This section searches 11 crystals of four elements for one whose band gap equals 0.489 eV, allowing a deviation of 0.050 eV. Each candidate is calculated separately in Quantum ESPRESSO with PBE. The formation energy of each candidate is known from earlier calculations and is listed in the following table.

```
candidate,structure,formation energy (eV/atom)
LaSc2SbO6,R32,-2.812
YAlIn2N4,I-42m,-0.622
MnCdPb2O4,P4/mmm,-1.056
TiGe2SnO6,Pmm2,-1.639
Mn6NiIrN2,Fm-3m,-0.160
AlInCu2O4,Imm2,-1.526
Zr2Co2SbP,R3m,-0.812
Na2MnZnBi2,P-4m2,-0.145
HfTi2CN2,I4mm,-1.488
K5SrCaP3,I-4m2,-0.515
InFeNiO4,R3m,-1.093
```

Among crystals of four elements, a higher formation energy has generally been found to accompany a smaller band gap in earlier results. The selection of candidates is guided accordingly.

The first candidate is Mn6NiIrN2, with a band gap of 0.000 eV. Since the result falls short of the target, the next candidate is chosen with a lower formation energy. This is YAlIn2N4, with a formation energy of -0.622 eV/atom, and its calculation yields 1.103 eV. Linear estimation from the two latest results indicates a formation energy of about -0.365 eV/atom. Of those remaining, K5SrCaP3 (-0.515 eV/atom) is the nearest, and it gives 0.457 eV. The result matches the target of 0.489 eV within the tolerance, so this crystal is identified as the one sought.